Locating the biaxial strain in the (0001) plane at which PtSnSeS3 (P3m1) reached the desired volume per atom

In this section, the biaxial strain in the (0001) plane was sought at which the volume per atom of PtSnSeS3 (P3m1) reached 21.28 Å³ to within 0.02 Å³. The runs were made with PBE+D3(BJ) in GPAW 26.7.0. Only the settings -0.8, 0, +0.8 and +1.6 % were open to calculation.

A first run was made at 0 %. It gave 21.12 Å³.

The current result was too low. As stretching a crystal usually gives it more volume, the setting was moved to +1.6 %, where the value came out at 21.42 Å³.

A linear estimate from the last two runs placed the target near +0.85 %. The run was made at the nearest available setting, +0.8 %, and gave 21.27 Å³.

This lay within the tolerance of the target, and the search ended there after three runs.